The aim is to find the strain along [100] under uniaxial stress at which the volume per atom of Al4SbAs2P (Pmm2) reaches 23.782 Å³ within 0.010 Å³. Each run uses PBEsol in VASP 6.6.1. Only the settings 0, +0.8, +1.6 and +2.4 % are available for calculation.

Starting at 0 %, the result is 23.695 Å³. The last result was too low. The relevant physical fact is that stretching a crystal usually gives it more volume. Accordingly, +0.8 % was chosen next. This run gave 23.784 Å³. The deviation from 23.782 Å³ is within the tolerance. In total, the search took two runs.